We sought the pressure at which ZrO2 (fluorite) had a minimum direct gap of 3.90 eV, within 0.01 eV, and answered the question with PBE in GPAW. No settings other than 0, 3, 6 and 9 GPa could be used for the runs.

The value obtained in the first run, at 0 GPa, was 3.78 eV. A value that was too low came from the first run, which had used the outermost setting. This left settings on a single side, and the run with 6 GPa that came next gave 3.86 eV. A linear estimate from the last two runs placed the target near 9.0 GPa. The run was made at the nearest available setting, 9 GPa, and gave 3.90 eV. It fell within the tolerance, so the search stopped at this point.